Tuning the volume per atom of Ba3SrO4 (Pm-3m) by strain along [001] under uniaxial stress

At which strain along [001] under uniaxial stress does the volume per atom of Ba3SrO4 (Pm-3m) come to 20.837 Å³, within 0.030 Å³? Calculations with optB88-vdW, run in SIESTA, are used to settle this. The available settings are 0, +1.5, +3 and +4.5 %, and runs at any other setting are not possible.

The first run, at +1.5 %, gives 20.665 Å³. The latest result is too low. The next setting is taken from the side indicated by the fact that stretching a crystal usually gives it more volume, so the search proceeds to +3 %, where the value is 20.836 Å³. Since the result falls inside the tolerance, the search is complete after two runs.